Which of 9 crystals that contain strontium has a longitudinal speed of sound of 3.5 km/s, within 0.1 km/s? Candidates are calculated one at a time with SevenNet-l3i5+D3(BJ) in SevenNet.

The mean atomic mass of each candidate is already known and is listed below.

```
candidate              mean atomic mass (u)
SrS (rock salt)                        59.8
SrTe (rock salt)                      107.6
SrSe (rock salt)                       83.3
BaSrZrTiO6 (F-43m)                     46.0
SrO (rock salt)                        51.8
Ba2SrZr3O9 (P4/mmm)                    52.0
Sr4Se3S (Pm-3m)                        77.4
Sr3TaAl3Si2O14 (P321)                  35.0
Ba3SrCl4F4 (I4mm)                      59.8
```

We rely on a trend found in earlier results for crystals that contain strontium. A higher mean atomic mass there mostly comes with a lower longitudinal speed of sound. This trend informs which candidate to try. The first candidate is SrS, with a longitudinal speed of sound of 4.9 km/s. The value lies above the target. The next choice is SrSe, with a higher mean atomic mass of 83.3 u. It gives 4.1 km/s. Drawing a straight line through the last two results gives a mean atomic mass near 100.9 u. SrTe, with a mean atomic mass of 107.6 u, is the nearest candidate left and yields 3.5 km/s. This crystal is the one that was sought. Its value matches the target of 3.5 km/s within the tolerance.